# Selecting one of the films with (11-20) faces by its ionisation energy

The search covers 10 films with (11-20) faces. Target: an ionisation energy of 5.1 eV, within 0.1 eV. Each run is one r2SCAN calculation in VASP 6.6.1 for one candidate.

The table lists the band gap for each candidate. These values come from earlier calculations.

<table>
<tr><th>candidate</th><th>crystal structure</th><th>film</th><th>band gap (eV)</th></tr>
<tr><td>AlGa2AsP2(11-20)</td><td>P3m1</td><td>7.9 Å</td><td>1.50</td></tr>
<tr><td>In5Sb3As2(11-20)</td><td>R3m</td><td>9.0 Å</td><td>1.04</td></tr>
<tr><td>Ge(11-20)</td><td>P6_3/mmc</td><td>4.0 Å, H-capped</td><td>3.07</td></tr>
<tr><td>SiGeSn2(11-20)</td><td>P3m1</td><td>4.2 Å, H-capped</td><td>2.53</td></tr>
<tr><td>Cs2O(11-20)</td><td>R-3m</td><td>8.3 Å</td><td>1.03</td></tr>
<tr><td>Ca2TeSe(11-20)</td><td>R3m</td><td>7.1 Å</td><td>2.67</td></tr>
<tr><td>AlGa2As3(11-20)</td><td>P3m1</td><td>8.0 Å</td><td>1.37</td></tr>
<tr><td>KZnP(11-20)</td><td>P6_3/mmc</td><td>8.1 Å</td><td>1.76</td></tr>
<tr><td>CsClO3(11-20)</td><td>R3m</td><td>12.7 Å</td><td>5.84</td></tr>
<tr><td>SbAs(11-20)</td><td>R3m</td><td>6.1 Å</td><td>0.54</td></tr>
</table>

Earlier results for films with (11-20) faces show that a larger band gap mostly goes with a higher ionisation energy. This guides the choice. The search begins with CsClO3(11-20), which gives 6.6 eV. This is too high. So the next crystal should have a smaller band gap. We take Ca2TeSe(11-20), with band gap 2.67 eV. It gives 5.1 eV. This crystal meets the target of 5.1 eV. The search ends after two runs.